PBE+D3(BJ) calculations in VASP, done one candidate at a time, are used to find which of 12 sheets that contain copper has an electron affinity within 0.1 eV of 3.5 eV.

For each candidate, the band gap is available from earlier calculations:

\begin{tabular}{lrr}
\hline
candidate & form & band gap (eV) \\
\hline
CuCl & 4 layers & 2.26 \\
Cu2WS4 & single layer & 1.62 \\
CuTe2Cl & 2 layers & 0.61 \\
LiHf2CuSe5 & single layer & 0.39 \\
LiCuBr2 & 2 layers & 2.16 \\
CuAgI2 & 2 layers & 1.46 \\
CuAuO4F2 & 2 layers & 1.01 \\
CuI & parallel, I over I & 1.87 \\
GaCuBr4 & 3 layers & 0.32 \\
AlCuI4 & single layer & 0.55 \\
InCuTe2 & single layer & 0.83 \\
InCuP2Se6 & 2 layers & 0.81 \\
\hline
\end{tabular}

Earlier results for sheets that contain copper show that those with a larger band gap mostly have a smaller electron affinity, and we use this to guide the choice.

LiHf2CuSe5 is the first candidate. Its result is 4.2 eV. The result is too high. Going to a larger band gap leads us to CuAuO4F2 (band gap 1.01 eV), with a result of 6.0 eV. The result for CuAuO4F2 moved away from the target, against the rule of thumb, so the band gap is not the only factor. We continue the search. Since the result is above the target, the next candidate should have a larger band gap. We choose CuCl (2.26 eV), which gives 3.5 eV. This crystal therefore meets the target of 3.5 eV, and the search is complete.